Target: an effective electron mass of 0.590 mₑ, within 0.020 mₑ, for one of 11 crystals of three elements. Calculations are done one at a time with r2SCAN in VASP. Geometries come from an earlier relaxation with PBEsol. Known band gap values for the candidates, from earlier calculations:

| candidate | structure | band gap (eV) |
|---|---|---|
| CuAgCl2 | R-3m | 0.57 |
| ScAlN2 | P2/m | 1.07 |
| SiC2O6 | C222 | 7.33 |
| CaPbF4 | R-3m | 5.01 |
| YScO3 | P-3m1 | 4.08 |
| YIn4N5 | R-3m | 1.01 |
| MgCdTe2 | P-4m2 | 2.10 |
| GaInO3 | P6_3/mmc | 2.17 |
| MgAl2S4 | spinel | 3.00 |
| Mg3ZnTe4 | Cm | 2.22 |
| Y5InN6 | P2/m | 1.06 |

Earlier results for crystals of three elements show that those with a larger band gap mostly have a larger effective electron mass. This guides the choice.

For Y5InN6, taken first, the effective electron mass is 0.279 mₑ. The result lies below the target. The next candidate therefore has a larger band gap: MgAl2S4, at 3.00 eV, which gives 0.386 mₑ. The last two results, joined by a straight line, point to a band gap of about 6.70 eV. Taking SiC2O6, at 7.33 eV, gives 0.578 mₑ. This is the crystal that was looked for, so the search stops here.